## A target minimum optical phonon frequency among crystals of 5 elements

The workflow calculates the minimum optical phonon frequency of 11 crystals of 5 elements, one at a time. It stops when a result lies within 5.0 cm⁻¹ of 74.5 cm⁻¹. The calculations use PET-OMAD-S in UPET.

Each candidate has a bulk modulus from earlier calculations. These values are collected in the following table.

```
candidate             bulk modulus (GPa)
ZnCuAgSiSe4 (I-4)                   66.2
Mg4ZrSi2SnN8 (P1)                  140.1
Zn3PbTeSe2S (Pm)                    40.2
Al2GaIn3As3P3 (Cm)                  65.2
Na2ZnSnSe3S (Cm)                    32.6
Zn3HgTeSe2S (Pm)                    56.5
ZnBe2Cd3Se5S (P3m1)                 59.7
In2B2SbAs2P (C2)                    83.6
Al2In2SbAs2N (Pmm2)                 67.5
Mg4HfSi2SnN8 (P1)                  142.2
Zn2CdHg3Se3S3 (P31m)                58.3
```

Among crystals of 5 elements, a higher bulk modulus mostly goes with a higher minimum optical phonon frequency. The search uses this to choose the next candidate. The search starts with ZnBe2Cd3Se5S. The result is 24.5 cm⁻¹. This result is too low. The next candidate therefore has a higher bulk modulus. It is In2B2SbAs2P, with a bulk modulus of 83.6 GPa. Its result is 74.9 cm⁻¹. With 74.9 cm⁻¹, In2B2SbAs2P meets the target. In total, two runs were made.